### Finding the biaxial strain in the (0001) plane for a set strain normal to the plane in Mo4Se3S5 (P3m1)

Runs with PBE+D3(BJ) in VASP determine the biaxial strain in the (0001) plane at which Mo4Se3S5 (P3m1) has a strain normal to the plane of -0.8 %, within 0.1 %. Runs are possible at -2.4, -1.2, +1.2 and +2.4 % only.

The first run, at +1.2 %, gives -0.4 %.

So far the result is too high, and a crystal that is stretched in a plane usually gets thinner across it. The next run therefore uses +2.4 % and yields -0.8 %. This lies within the tolerance, so the search stops here.